### Which biaxial strain in the (001) plane gives TiCo (CsCl type) the volume per atom we want?

For TiCo (CsCl type), the aim is a volume per atom of 12.72 Å³, within 0.03 Å³. The question is what biaxial strain in the (001) plane gets there, and WC calculations in GPAW answer it. Runs are possible at -3, -1.5, 0, +1.5 and +3 %, and at no other settings.

The first run, at 0 %, gives 12.77 Å³.

It is well established that stretching a crystal usually gives it more volume. Given that the current value is too high, −1.5 % is the natural next choice, and it yields 12.64 Å³. Neither −1.5 % nor 0 % lands within the tolerance, although these neighbouring settings give results on either side of 12.72 Å³. The nearer one is 0 %, with 12.77 Å³. Interpolating in a straight line, the target would be reached at about −0.6 %.